The task was to set the share of Sn replaced by Pb so that SiGeSn2 (Pmm2) had a density of states near the Fermi level of 0.147 states/eV per atom, within 0.010 states/eV per atom. Calculations with LDA in VASP 6.6.1 answered it. We could run the calculations at 0, 25, 50, 75 and 100 % and at no other settings.

First we tried 75 %. That gave 0.333 states/eV per atom. That was too high. One run did not show which way to go, so we tried 25 %. It gave 0.151 states/eV per atom. That met the tolerance. The search was over after two runs.